We look for the strain along [100] under uniaxial stress at which the volume per atom of CaCoO2 (P4/mmm) equals 12.125 Å³, allowing a tolerance of 0.008 Å³. The answer comes from calculations with rigid-ion Morse in LAMMPS 22 Jul 2025. Keep in mind that runs exist only for -2, -1, +1 and +2 %, so the answer must be one of these settings.

The search starts at +2 %, and the value there is 12.306 Å³.
The value so far is too high. Since stretching a crystal usually gives it more volume, the next setting to try is +1 %, which gives 12.249 Å³.
A linear estimate from the last two results puts the target near -1.2 %. We run the closest available setting, -1 %, and obtain 12.148 Å³.
The direction was right but the step too short. A run further on, at -2 %, gives 12.106 Å³.
Between -2 % and -1 %, two adjacent settings, the computed value passes 12.125 Å³, but neither result is within the tolerance. -2 % is the closer one, with 12.106 Å³. Interpolating linearly, the target would be reached at about -1.5 %.